# Finding the pressure at which AlP (zinc blende) reaches a target minimum direct gap

For AlP (zinc blende), we look for the pressure that brings the minimum direct gap to 3.290 eV, allowing a deviation of 0.010 eV, and we do so by running PBE calculations in VASP. We should keep in mind that runs are possible only at 0, 1, 2 and 3 GPa.

We begin at 1 GPa, where the calculation yields 3.193 eV. That lies below the target. With only one run we do not yet know which way to move, so we add a run at 0 GPa, which yields 3.093 eV. A linear estimate from the last two runs places the target near 2.0 GPa. The nearest setting we can use is 2 GPa, and there the calculation gives 3.289 eV. The result therefore lies close enough to the target of 3.290 eV, and we stop after three runs.